**Searching among crystals of three elements for a crystal with a target Young's modulus**

This experiment searches 10 crystals of three elements for a Young's modulus of 270.74 GPa, allowing 10.00 GPa either way. Each candidate is calculated separately with SevenNet-l3i5, using SevenNet 0.13.0.

Earlier calculations give the volume per atom for every candidate, as the following table shows.

<table>
<tr><th>candidate</th><th>volume per atom (Å³)</th></tr>
<tr><td>MnGeO4 (Cmmm)</td><td>9.85</td></tr>
<tr><td>Sr3PbO (Pm-3m)</td><td>28.45</td></tr>
<tr><td>Li12AgHg3 (Pm-3m)</td><td>17.53</td></tr>
<tr><td>Si7PbC8 (P3m1)</td><td>11.35</td></tr>
<tr><td>CdPbP2 (P-4m2)</td><td>28.44</td></tr>
<tr><td>NdNi3C (Pm-3m)</td><td>12.90</td></tr>
<tr><td>ZnSiO3 (R3c)</td><td>8.73</td></tr>
<tr><td>HfSnO4 (C2/m)</td><td>14.20</td></tr>
<tr><td>Be3CdTe4 (P-43m)</td><td>26.23</td></tr>
<tr><td>TaNbC2 (Pmmn)</td><td>11.35</td></tr>
</table>

In earlier results for crystals of three elements, those with a larger volume per atom mostly had a lower Young's modulus. This trend is used to decide which candidate to try next.

Candidate 1 is Sr3PbO, giving 49.30 GPa.

The result lies below the target, which points to a smaller volume per atom. The next candidate is HfSnO4, with 14.20 Å³, and it gives 122.95 GPa.

Since the value is too low, the next crystal should have a smaller volume per atom. The choice is MnGeO4, at 9.85 Å³, and it yields 265.70 GPa.

This crystal is the one that was looked for, so the search ends here.